### Adjusting the volume per atom of Li2HfWO6 (R3) by varying the strain along [0001] under uniaxial stress

A search was made for the strain along [0001] under uniaxial stress at which the volume per atom of Li2HfWO6 (R3) equals 11.03 Å³ to within 0.01 Å³, using SevenNet-0 as implemented in SevenNet. Only the settings -4.5, -3, -1.5 and 0 % can be examined, as the runs are restricted to these values.

The value obtained at -3 %, the starting point, is 10.95 Å³.

It is known that stretching a crystal usually gives it more volume. As the result so far was too low, the search continued with 0 %, yielding 11.06 Å³.

Drawing a straight line through the last two points suggests a setting of about -0.8 %. The calculation at -1.5 %, the nearest possible value, gives 11.01 Å³.

The search thus closes without a match. The results at -1.5 % and 0 % lie on either side of the target of 11.03 Å³, with -1.5 % the nearer at 11.01 Å³, but neither is within the tolerance. Joining the two results by a straight line puts the target at approximately -0.9 %.